### The biaxial strain in the (0001) plane that gives Ti2BrN (P-6m2) a chosen density of states near the Fermi level

Runs with PBE in Quantum ESPRESSO determine the biaxial strain in the (0001) plane at which Ti2BrN (P-6m2) has a density of states near the Fermi level of 0.689 states/eV per atom, within 0.005 states/eV per atom. Only the settings -2, -1, 0, +1 and +2 % are available for this search.

The initial setting is 0 %, and the result is 0.654 states/eV per atom. That falls short of the target. To learn which way to go, a second run at +2 % follows and returns 0.702 states/eV per atom. The last two runs, joined by a straight line, point to about +1.5 %. The search takes +1 %, the nearest available, and obtains 0.677 states/eV per atom. The settings +1 % and +2 % are neighbours, and the target of 0.689 states/eV per atom lies between their results, but neither result falls within the tolerance. The closest is +1 %, with 0.677 states/eV per atom. A straight line between the two results reaches the target at about +1.5 %.